# Search for a given band gap among crystals of space group C2/m

The question was which of 10 crystals of space group C2/m had a band gap of 3.6 eV, within 0.1 eV. The band gap was calculated for one candidate at a time with PBEsol in VASP 6.6.1.

The following table lists the formation energy of every candidate, as obtained in earlier calculations.

| candidate | formation energy (eV/atom) |
|---|---|
| Na2Cu2TeO6 | −1.18 |
| Zr2HfMoN4 | −1.61 |
| YSc2Ga3N6 | −0.95 |
| Hf4Al6CuAu | −0.50 |
| NbGaO4 | −2.45 |
| ZrVNi4 | −0.30 |
| LiGaSiO4 | −2.36 |
| Mg3ZnF8 | −3.25 |
| CrAs4H12ICl2 | −0.12 |
| BaCa3O4 | −2.85 |

The choice of candidates followed earlier results for crystals of space group C2/m, in which a higher formation energy mostly came with a smaller band gap. ZrVNi4 was calculated first. Its band gap was 0.0 eV. The value lay below the target, so LiGaSiO4, with a lower formation energy (−2.36 eV/atom), followed. It gave 3.5 eV. The search ended here, since this was the crystal that had been sought.